The search covers 10 crystals that contain cobalt. Target: a formation energy of −0.3637 eV/atom, within 0.0300 eV/atom. Each run is one PBE calculation in GPAW 26.7.0 for one candidate. For every candidate, we already know the mean atomic mass:

\begin{tabular}{lr}
\hline
candidate & mean atomic mass (u) \\
\hline
CoNiCuPd (Pmm2) & 71.90 \\
CoCu3 (Fm-3m) & 62.39 \\
CoNi2Pd (P4/mmm) & 70.68 \\
Ti3Co3SiGe2 (P-62c) & 54.86 \\
NaLi2Co3O6 (C2/m) & 25.81 \\
TiCo2PdSi8 (P4/mmm) & 41.40 \\
ZnCo3C (Pm-3m) & 50.84 \\
MnFe3Co2Ni2 (Fmmm) & 57.22 \\
Fe4Co3Pt (Cmmm) & 74.41 \\
CoCuGe2 (Pmn2\_1) & 66.93 \\
\hline
\end{tabular}

For crystals that contain cobalt, a higher mean atomic mass mostly means a higher formation energy. We use this to choose the next candidate. We calculate CoCuGe2 first. It gives −0.0496 eV/atom. The result is above the target. Next: a crystal with a lower mean atomic mass, namely MnFe3Co2Ni2 (57.22 u). Result: −0.0023 eV/atom. MnFe3Co2Ni2 breaks the rule of thumb. Its result moved away from the target. Clearly mean atomic mass is not the only factor. We go on. Since the result is too high, we choose a crystal with a lower mean atomic mass. This is TiCo2PdSi8, at 41.40 u. Its result is −0.3487 eV/atom. That matches the target. The search stops here.